# Finding a crystal with a wanted minimum direct gap among crystals that contain selenium

I searched 12 crystals that contain selenium for a minimum direct gap of 0.8 eV, allowing 0.1 eV. The calculations were made with TASK in GPAW 26.7.0, one candidate after another. Before these calculations, the structures were relaxed with PBEsol.

Each candidate's mean atomic mass, known in advance, is given below:

| candidate | structure | mean atomic mass (u) |
|---|---|---|
| Ge4Te2SeS | Pm | 82 |
| Zr2HfTiSe8 | Amm2 | 87 |
| CdHgTeSe | Pmm2 | 130 |
| Al2CdSe4 | I-4 | 69 |
| Mg2ZnHgSe4 | Cm | 79 |
| NaInSe2 | R-3m | 74 |
| CdSe | wurtzite | 96 |
| Cd4TeSe2S | P3m1 | 96 |
| Cd4TeSe3 | P-43m | 102 |
| Na3SbSe4 | I-43m | 63 |
| Mg4TeSe3 | P-43m | 58 |
| Hg2SeS | P3m1 | 128 |

In earlier results for crystals that contain selenium, the mean atomic masses and minimum direct gaps mostly move in opposite directions, a higher mean atomic mass going with a smaller minimum direct gap. I used this when choosing among the candidates. The search began with Mg4TeSe3, which gave 4.1 eV. This value is too high. A higher mean atomic mass was called for, so I chose CdHgTeSe, at 130 u, which gave 0.7 eV. The search can stop here, as this crystal matches the target value, 0.8 eV.